Finding the biaxial strain in the (001) plane that gives La2Ti2O7 (Fd-3m) a chosen density

The question: at which biaxial strain in the (001) plane does the density of La2Ti2O7 (Fd-3m) reach 5.47 g/cm³, within 0.01 g/cm³? Calculations with MACE-MPA-0 in MACE 0.3.16 answer it. Runs are available only at -1, 0, +1 and +2 %.

The search starts at 0 %, which gives 5.60 g/cm³. At this point the value is too high. A known fact helps here: stretching a crystal usually lowers its density. It points the search toward +2 %. The value for +2 % is 5.47 g/cm³. The result is close enough to 5.47 g/cm³. The search is complete after two runs.